In this exercise I search 10 crystals that contain silicon for a minimum direct gap of 4.4 eV, within 0.2 eV, calculating one candidate at a time with HSE06 in VASP 6.6.1. Before starting, I list the mean nearest-neighbour distance of the candidates, which earlier calculations have already provided.

```
candidate	structure	mean nearest-neighbour distance (Å)
CdAg2SiTe4	I-4	2.64
LiCdAgSiSe4	I-4	2.41
CdCuAgSiTe4	I-4	2.62
Au2HgSiTe3S	Cm	2.45
ZnAg2SiTe4	I-4	2.61
CdAgAuSiSe4	I-4	2.43
Si3Ge3N8	C2	1.76
ZnSiO3	Amm2	1.70
TiSiO4	I-4	1.65
MgSiP2	I-42d	2.32
```

For crystals that contain silicon, a larger mean nearest-neighbour distance has mostly gone with a smaller minimum direct gap in earlier results, and this guides my choice.

The first candidate is CdCuAgSiTe4, and its minimum direct gap comes out as 1.2 eV.

Since the value is too low, I move to Si3Ge3N8, whose mean nearest-neighbour distance is smaller at 1.76 Å. The result is 4.8 eV.

This is too high, so I take a crystal with a larger mean nearest-neighbour distance next: MgSiP2, whose mean nearest-neighbour distance is 2.32 Å. It gives 2.0 eV.

At this point I have to report that the search found nothing. From the rule I followed and the results collected, the mean nearest-neighbour distance of the wanted crystal should lie between 1.76 Å and 2.32 Å. No candidate still on my list has a mean nearest-neighbour distance in that range. For comparison, the closest result was Si3Ge3N8's, 4.8 eV.